Among 14 crystals that contain magnesium, the aim is a maximum zone-centre phonon frequency without LO shift of 210 cm⁻¹ within 20 cm⁻¹. Candidates are calculated one after another with SevenNet-0 in SevenNet.

For each candidate, earlier calculations provide the bulk modulus:

| candidate | structure | bulk modulus (GPa) |
|---|---|---|
| MgHfCdGeO6 | R3 | 170 |
| MgAuPt4 | P-6 | 182 |
| MgZn2CdS4 | P3m1 | 59 |
| MgSb2O6 | P-42_1m | 147 |
| MgCd4Se2S3 | Cm | 64 |
| MgHg3Se2S2 | Amm2 | 45 |
| MgHf2Nb | Pmm2 | 91 |
| MgCd2NiO4 | P3m1 | 93 |
| MgSc2N2F2 | F-43m | 96 |
| Mg2Sb | antifluorite | 36 |
| MgPtO2 | R-3m | 92 |
| Mg3Ni4Si3 | Pm | 107 |
| Mg2Zn3O5 | Imm2 | 123 |
| Mg3CdTe2S2 | Cmm2 | 41 |

Since earlier results for crystals that contain magnesium show a higher maximum zone-centre phonon frequency without LO shift mostly where the bulk modulus is higher, the candidates are chosen with this in mind.

The first candidate is MgHf2Nb, with a maximum zone-centre phonon frequency without LO shift of 253 cm⁻¹.

This is too high, so a crystal with a lower bulk modulus comes next: MgCd4Se2S3, whose bulk modulus is 64 GPa. It gives 242 cm⁻¹.

With the value above the target, MgZn2CdS4 is tried next for its lower bulk modulus of 59 GPa. The result is 332 cm⁻¹.

With MgZn2CdS4, the result moved away from the target, so factors other than the bulk modulus play a part. The search goes on. The next candidate, Mg2Sb, has a lower bulk modulus (36 GPa), as the last result was too high. It gives 198 cm⁻¹.

With this crystal found, the search is complete after four runs.